I ran RPBE in SIESTA to find the biaxial strain in the (001) plane at which AlIn3N4 (Cm) reaches a volume per atom of 14.79 Å³. The tolerance was 0.03 Å³. Any run would have to use one of -1.5, -0.75, 0, +0.75 and +1.5 %.

I started at 0 %. That gives 15.06 Å³.

The current value is too high. The relevant fact here is that stretching a crystal usually gives it more volume. Following it, the next setting is -0.75 %. That run gives 14.93 Å³.

From the last two runs, a linear estimate gives about -1.56 %. The closest available choice is -1.5 %. The result there is 14.80 Å³.

This hits the target: -1.5 % gives 14.80 Å³.